Setting the minimum direct gap of LaCuSeO (P4/nmm) by way of the biaxial strain in the (001) plane

The target for LaCuSeO (P4/nmm) is a minimum direct gap of 1.614 eV, within 0.009 eV. The setting to find is the biaxial strain in the (001) plane, and PBE calculations in VASP are used for it. Calculations can be done at -2, -1, 0, +1 and +2 % and at no other setting.

A first run at 0 % comes out at 1.520 eV. That falls short of the target. A second run at -1 % should show the direction, and it gives 1.565 eV. Going by a straight line through the last two results, the target should be near -2.1 %. At -2 %, the nearest setting, we get 1.609 eV. Good enough. The search is finished.